We want to find the strain along [001] under uniaxial stress at which TaVMoO8 (Cm) has a mean nearest-neighbour distance of 1.7989 Å, allowing a tolerance of 0.0005 Å. The calculations use PET-OMat-S in UPET. Only the settings -2, -1, 0, +1 and +2 % were available for the runs.

The initial setting is 0 %, and it gives 1.8039 Å. The first value is too high. A run at −2 % is needed to establish the direction, and it gives 1.8094 Å. Drawing a straight line through the two most recent points gives roughly +1.8 % for the target. The closest setting we can use is +2 %, and it yields 1.7992 Å. This is within the tolerance, and the search ends with three runs in total.